At which biaxial strain in the (0001) plane does the bulk modulus of GeC (R-3m) reach 149.6 GPa, within 3.0 GPa? Calculations with PBEsol in Quantum ESPRESSO can answer this. Runs were possible at a fixed set of settings only. These were -2.4, -1.2, 0, +1.2 and +2.4 %.

A first calculation at 0 % gives 163.4 GPa. That is too high. One run does not show which way to go, so we try +1.2 %. It gives 148.1 GPa. That meets the target of 149.6 GPa. The answer is +1.2 %, with 148.1 GPa, found after two runs. Exactly 149.6 GPa would lie near +1.08 %, if we interpolate between the runs.